Tuning the lattice parameter c of AlB2N3 (Fmm2) by pressure

Which pressure gives AlB2N3 (Fmm2) a lattice parameter c of 4.6527 Å within 0.0010 Å? Calculations with r2SCAN+rVV10 in the unnamed plane-wave code answer this. Runs are restricted to 0, 1, 2 and 3 GPa, with no intermediate settings possible.

A first calculation at 0 GPa returns 4.6683 Å. The search moves to 1 GPa, because the value is too high and pressure usually shortens the lattice parameters. The result there is 4.6616 Å. A linear estimate from the last two points gives about 2.3 GPa. The closest setting available, 2 GPa, gives 4.6553 Å. The direction is right, so the search continues further, to 3 GPa, and obtains 4.6491 Å. Neither 2 GPa nor 3 GPa gives a result within the tolerance, although the target of 4.6527 Å lies between them and no setting exists in between. The best is 2 GPa, with 4.6553 Å. A straight line through both results meets the target at roughly 2.4 GPa.